# Strain along [0001] under uniaxial stress required for a target band gap in InP (wurtzite)

For InP (wurtzite), the strain along [0001] under uniaxial stress is varied until the band gap is within 0.01 eV of 0.66 eV. The runs use RPBE in ABINIT. Before the present calculations, each structure was relaxed with PBEsol. Results can be obtained for 0, +1.2, +2.4 and +3.6 %, and for no setting in between or beyond.

The search begins at 0 %, which gives 0.85 eV. The first run used the setting at one end of the range. Its value was too high. Only settings on one side are left, so +2.4 % is next. It gives 0.66 eV. This meets the target within the tolerance. The search ends after two runs.